The aim is to find, among 8 tin-doped crystals, one whose substitution energy equals 1.62 eV within 0.09 eV. Candidates are calculated one at a time with PBEsol, using VASP. Values of change in volume per atom for all candidates, known from earlier calculations, are collected in the table below.

\begin{tabular}{lrrr}
\hline
candidate & crystal structure & defect & change in volume (\%) \\
\hline
LiMnO2 & Pmmn & Sn-doped, cell of 32 atoms & 3.1 \\
Ti2CuS4 & spinel & Sn-doped, cell of 28 atoms & 2.3 \\
MgMn2O4 & Fddd & Sn-doped, cell of 28 atoms & 2.8 \\
Sb2Te3 & C2/m & Sn-doped, cell of 30 atoms & 0.0 \\
Al4As3P & Amm2 & Sn-doped, cell of 32 atoms & 1.7 \\
Al3AsPN & Imm2 & Sn-doped, cell of 30 atoms & 1.9 \\
BN & zinc blende & Sn-doped, cell of 54 atoms & 5.3 \\
SrLiTiH6 & F-43m & Sn-doped, cell of 36 atoms & 0.0 \\
\hline
\end{tabular}

Earlier results for tin-doped crystals show that those with a larger change in volume per atom mostly have a higher substitution energy. This guides the choice of candidates. The calculation begins with Sn-doped Ti2CuS4 and yields 2.81 eV. Since the result exceeds the target, the next candidate has a smaller change in volume per atom. This is Sn-doped Al3AsPN (1.9 %), which gives 1.67 eV. It is the crystal that was looked for, and the search ends here.